Candidates: 12 crystals of space group P4/mmm. Wanted: a maximum zone-centre phonon frequency without LO shift of 382.1 cm⁻¹, allowing 20.0 cm⁻¹. Each is calculated in turn with PBE in VASP 6.6.1.

Volume per atom for each candidate, from earlier calculations:

\begin{tabular}{lr}
\hline
candidate & volume per atom (Å³) \\
\hline
Ga2Au & 19.408 \\
LiMg6InO8 & 10.056 \\
HfTiN2 & 10.756 \\
Au2BrCl & 21.461 \\
KLaTi2O6 & 12.201 \\
CdPbI4 & 39.787 \\
TiAlCo2 & 12.490 \\
CoNiB2 & 7.840 \\
V2CN & 8.855 \\
TiAl2Cu & 14.758 \\
LaIn2Sn & 27.663 \\
Zn2CdNi & 15.358 \\
\hline
\end{tabular}

Within crystals of space group P4/mmm, earlier results suggest that a larger volume per atom mostly means a lower maximum zone-centre phonon frequency without LO shift. Candidates picked with that in mind. For LaIn2Sn, taken first, the calculated maximum zone-centre phonon frequency without LO shift is 140.6 cm⁻¹. Since the last result is too low, tried Zn2CdNi (a smaller volume per atom, 15.358 Å³) and got 199.7 cm⁻¹. The value is too low, so the next pick has a smaller volume per atom. CoNiB2, with 7.840 Å³, gives 439.9 cm⁻¹. Linear estimate from the last two results: target near a volume per atom of 9.649 Å³. Closest remaining candidate is LiMg6InO8 (10.056 Å³). Result: 642.7 cm⁻¹. LiMg6InO8 breaks the rule of thumb, moving away from the target. So the volume per atom does not settle the matter by itself. Carrying on. Result above target. Next candidate TiAl2Cu, whose volume per atom of 14.758 Å³ is larger. It gives 286.0 cm⁻¹. The last two results, joined by a straight line, meet the target at a volume per atom of about 13.491 Å³. Of the remaining crystals, TiAlCo2 (12.490 Å³) is closest. It gives 377.8 cm⁻¹. This crystal meets the target of 382.1 cm⁻¹. Search ended after six runs.